Our goal is a crystal with a formation energy of -2.734 eV/atom, allowing 0.100 eV/atom either way. There are 10 crystals of three elements to choose from, and each calculation, done with PBE+U in VASP 6.6.1, covers one of them. The table below lists the volume per atom of each candidate, known from earlier calculations.

\begin{tabular}{lrr}
\hline
candidate & structure & volume per atom (Å³) \\
\hline
Gd12Fe6Sn & Im-3 & 25.5 \\
Eu2GaNi2 & Pbam & 22.0 \\
Ti2CoO4 & spinel & 11.1 \\
NiP2F12 & I-42d & 12.9 \\
MnIr2F12 & I-42d & 16.4 \\
Mn2SbO4 & P-1 & 15.5 \\
MnW2O6 & P1 & 12.5 \\
La3VO7 & Cmcm & 14.4 \\
EuNi4P2 & P4\_2/mnm & 13.5 \\
Cr2GeO5 & Cmc2\_1 & 12.6 \\
\hline
\end{tabular}

This trend holds for crystals of three elements in earlier results: a larger volume per atom mostly comes with a higher formation energy. It helps us decide which candidate to try.

The first candidate is MnW2O6. Its formation energy comes out as -2.110 eV/atom.

Too high a result points to a smaller volume per atom, and Ti2CoO4, at 11.1 Å³, is calculated next, yielding -2.750 eV/atom.

That matches the target of -2.734 eV/atom, so the search ends with this crystal.